Let's find which biaxial strain in the (0001) plane brings the mean nearest-neighbour distance of Li2TaNbO6 (R-3) to 1.9734 Å, within 0.0030 Å. The calculations use PBE in VASP. We can only run the calculation at a fixed set of settings, namely -1.5, 0, +1.5 and +3 %.

Our first setting is 0 %, and it gives 1.9982 Å.

The value so far is too high. We know that stretching a crystal usually moves its atoms apart, so the next setting should lie on the side that corrects this. That points to −1.5 %, which gives 1.9748 Å.

So the result falls within the tolerance, and the search is finished after two runs.